**Finding the pressure that gives a target mean nearest-neighbour distance for AlGa3O6 (Cm)**

The aim is the pressure at which AlGa3O6 (Cm) has a mean nearest-neighbour distance of 1.849 Å (tolerance 0.001 Å). Runs were done with PBE in Quantum ESPRESSO 7.5. There are no runs outside 0, 2.5, 5, 7.5 and 10 GPa, so intermediate settings cannot be checked.

At 0 GPa the result is 1.878 Å.

The last value is too high, and pressure usually brings the atoms closer together. The next setting is therefore 2.5 GPa, with a result of 1.870 Å.

A straight line through the last two runs hits the target at about 9.1 GPa. The nearest available setting is 10 GPa, which gives 1.849 Å.

The target was 1.849 Å, and this result is within the tolerance, which ends the search.